## The biaxial strain in the (10-10) plane that gives AlInO3 (R3c) a chosen volume per atom

For AlInO3 (R3c), the volume per atom depends on biaxial strain in the (10-10) plane. The aim is a value of 10.485 Å³, within 0.010 Å³. The calculations are done with SevenNet-0 in SevenNet. The settings at which a calculation may be performed are restricted to -0.5, 0, +0.5 and +1 %.

Start at 0 %. The result is 10.560 Å³. So far the result was too high. It is known that stretching a crystal usually gives it more volume. That pointed to -0.5 % as the next setting. The run gave 10.492 Å³. This is within the tolerance. The search ends here.